Finding a crystal of the right electron affinity among sheets that contain tin

The question is which of 9 sheets that contain tin has an electron affinity of 5.27 eV to within 0.08 eV. The electron affinity is obtained candidate by candidate from HSE06 calculations in VASP. The calculations use crystal structures that had already been relaxed with another method, PBEsol. Earlier calculations provide the band gap for each of the candidates, which we collect in the table below.

| candidate | band gap (eV) |
|---|---|
| TiSnS4 | 0.84 |
| GeSn2Se4S2 | 1.18 |
| ZrTiSnSe6 | 0.82 |
| SnBr2 | 2.96 |
| Zr3SnS8 | 0.89 |
| PtSnSe2S2 | 1.56 |
| SnI2 | 2.67 |
| Ge5SnSe8S4 | 0.79 |
| GeSnSb4Se8 | 0.69 |

Earlier results for sheets that contain tin show that those with a larger band gap mostly have a smaller electron affinity, and we use this to guide the choice of the next candidate.

Zr3SnS8 is calculated first, and its electron affinity is 6.20 eV.

The value is too high. A larger band gap should help, so we take PtSnSe2S2, whose band gap is 1.56 eV, and obtain 4.46 eV.

A linear estimate based on the last two results gives a band gap of about 1.25 eV, and GeSn2Se4S2, with 1.18 eV, is closest among the remaining candidates. Its result is 5.25 eV.

The search is thus finished after three runs, since this crystal is the one we set out to find.